### Searching among crystals of three elements for a crystal with a chosen estimated Vickers hardness

Calculations at the MACE-MPA-0 level in MACE 0.3.16 are used here to find, one by one, which of 8 crystals of three elements has an estimated Vickers hardness of 3.9 GPa, within 0.1 GPa. From earlier calculations, mean nearest-neighbour distance is already known for each candidate:

```
candidate,mean nearest-neighbour distance (Å)
In4As3P (Pm),2.631
In6SbAs5 (P3m1),2.694
Ga3In2Sb5 (R3m),2.731
Ga2In3P5 (Imm2),2.458
Si8Ge3Sn (P3m1),2.411
Si6GeSn (R3m),2.417
Al5As4P (R3m),2.446
Al2InN3 (P3m1),1.929
```

Guiding the choice is a rule from earlier results for crystals of three elements: as mean nearest-neighbour distance rises, estimated Vickers hardness mostly falls. Starting with In6SbAs5, the calculation gives 2.9 GPa. The value lies below the target. A candidate with a smaller mean nearest-neighbour distance is needed. In4As3P, at 2.631 Å, gives 3.6 GPa. Since the result is too low, Al5As4P is chosen next for its smaller mean nearest-neighbour distance of 2.446 Å, and it gives 5.5 GPa. Too high. Next is Ga2In3P5, whose mean nearest-neighbour distance of 2.458 Å is larger, with a result of 5.1 GPa. With four runs completed, the search comes to an end without finding the wanted crystal. Both the results and the rule behind the search point to a mean nearest-neighbour distance between 2.458 Å and 2.631 Å. Among the candidates not yet computed, none has a value in that interval. The best result remains In4As3P's, with 3.6 GPa.